Goal: find the biaxial strain in the (11-20) plane at which the minimum direct gap of Tl9Sb2AsS9 (P3m1) is 1.65 eV, give or take 0.01 eV. The calculations are done with PBE in VASP 6.6.1. The available settings are 0, +1, +2 and +3 %, and no others can be run.

We start at 0 % and get 1.53 eV.

The first run already used the setting at one end of the range, and the result came out too low. That leaves only the settings on one side, so the next run uses +2 %, which gives 1.61 eV.

From a straight line through the last two points, the target should be at roughly +3.0 %. At +3 %, the nearest setting, we get 1.65 eV.

The target of 1.65 eV is met within the tolerance, and the search ends here.